To find a crystal with an effective electron mass of 0.264 mₑ (within 0.020 mₑ) among 16 crystals of space group Fm-3m, I ran PBE calculations in VASP 6.6.1, one candidate after another.

Earlier calculations already give us the band gap for every candidate, listed here:

| candidate | band gap (eV) |
|---|---|
| MgGe2TeO6 | 2.02 |
| Cs2CdFeSi6N6 | 1.71 |
| Rb2SnBr6 | 1.31 |
| SrCaTi2O6 | 1.83 |
| K2CuBiI6 | 0.32 |
| Ba2TaBiO6 | 2.68 |
| Ba2ScTaO6 | 3.02 |
| ZrSnPb2O6 | 2.46 |
| Cs2CdFeGe6N6 | 1.53 |
| MgPb2TeO6 | 2.25 |
| Cs2CdHgF6 | 1.75 |
| NaLaZr2O6 | 2.52 |
| Mg2TaAlO6 | 1.56 |
| Sr2TiPbO6 | 1.65 |
| BiF3 | 3.96 |
| Ag2SeBr6 | 0.94 |

I chose candidates with one trend in mind: in earlier results for crystals of space group Fm-3m, those with a larger band gap tend to have a larger effective electron mass.

I started with NaLaZr2O6, which came out at 2.825 mₑ. That is too high, so the next candidate had a smaller band gap: K2CuBiI6, at 0.32 eV. It gave 0.198 mₑ. That is too low, so the next candidate had a larger band gap: Ag2SeBr6, at 0.94 eV. It gave 0.274 mₑ. So this is the crystal in question, and the search ended after three runs.